For La2NiSnO6 (P4/mmm), the pressure was sought at which the calculated lattice parameter c equals 8.150 Å within 0.009 Å. All runs used MACE-MPA-0 in MACE. Only the settings 0, 3, 6, 9 and 12 GPa were accessible in the calculations.

The search begins at 3 GPa, where the result is 8.091 Å. It is known that pressure usually shortens the lattice parameters. With the current value too low, 0 GPa is chosen next and yields 8.146 Å. The result meets the target of 8.150 Å within the tolerance, which ends the search.